At which biaxial strain in the (010) plane does MgCdF4 (Cmmm) have a density of 4.50 g/cm³, within 0.02 g/cm³? To find out, we run PBEsol calculations in GPAW at several settings. Calculations are available only at -3, -1.5, 0, +1.5 and +3 %, so the answer has to be chosen from among these settings.

A first calculation at +1.5 % yields 4.40 g/cm³. As the value we have is too low, we use the fact that stretching a crystal usually lowers its density to decide where to go next. This points to -1.5 %, for which the calculation gives 4.61 g/cm³. Drawing a straight line through the last two results, we expect the target near +0.1 %. We therefore run at 0 %, the closest available setting, and obtain 4.50 g/cm³. That is close enough to the target, and the search is complete after three runs.